Which of 12 crystals that contain oxygen has a bulk modulus of 184.3 GPa, within 4.0 GPa? The bulk modulus is calculated with MACE-MPA-0 in MACE, one candidate at a time. The table below lists the volume per atom for each candidate, as obtained in earlier calculations.

| candidate | structure | volume per atom (Å³) |
|---|---|---|
| TaNbAl2O8 | I-4 | 10.024 |
| YTaO4 | Pbcn | 13.086 |
| HfVO4 | Pc | 10.990 |
| Bi4PClO4 | C2/m | 20.238 |
| LiAlSn2O6 | R3 | 10.930 |
| TiFeO3 | R32 | 11.014 |
| MgZn8CdO10 | P3m1 | 12.791 |
| GaCuW2O8 | P2 | 11.412 |
| Ca2LiGaO4 | P4/mmm | 12.399 |
| Li2ZrSiO5 | P4/nmm | 11.251 |
| V2WMoO8 | P1 | 10.780 |
| Zn6CdO7 | Imm2 | 12.979 |

For crystals that contain oxygen, a larger volume per atom has mostly been found together with a lower bulk modulus in earlier results. The next candidate was selected on this basis.

1. The first candidate is YTaO4. Its bulk modulus comes out as 169.1 GPa.
2. Too low. Next is Ca2LiGaO4, whose volume per atom is smaller (12.399 Å³). Result: 98.9 GPa.
3. Contrary to expectation, Ca2LiGaO4 lies further from the target. So the volume per atom alone does not decide the outcome, and the search goes on. To raise the value, TaNbAl2O8 is calculated (volume per atom 10.024 Å³, smaller): 195.9 GPa.
4. From a straight line through the latest two points, a volume per atom of about 10.308 Å³ is expected. V2WMoO8 (10.780 Å³) is calculated next: 185.3 GPa.

The crystal sought is therefore this one. No further candidates were examined.